In this example we wanted to know at which share of Sb replaced by Bi the formation energy of V3Sb2 (R-3m) reached -0.02 eV/atom, within 0.02 eV/atom. We answered this with PBEsol calculations in GPAW. We could only run calculations at 0, 25, 50, 75 and 100 %, so we limited the search to these settings.

The first run, at 100 %, gave 0.10 eV/atom. We had started at one end of the range, and the result there was already too high. Because no setting lay further out on that side, the search could only continue in the other direction. The next run used 75 % and returned 0.04 eV/atom. From the last two points, a straight line gave about 50 % for the target. The nearest available setting was 50 %. It gave -0.03 eV/atom. Since this was close enough to the target of -0.02 eV/atom, no further runs were needed.